We search for the pressure at which the mean nearest-neighbour distance of Sr2ZrHfO6 (Fm-3m) equals 2.1729 Å within 0.0030 Å, using PBEsol in GPAW 26.7.0. Runs can only be done at 0, 5, 10 and 15 GPa. Nothing in between is available.

The first run, at 0 GPa, gives 2.2296 Å. We know that pressure usually brings the atoms closer together. With the value so far too high, the next setting to try is 5 GPa. It gives 2.2094 Å. A straight line through the two latest runs crosses the target at about 14.0 GPa. The run at 15 GPa, nearest to this, gives 2.1749 Å. That is close enough to the target of 2.1729 Å, so the search stops here after three runs.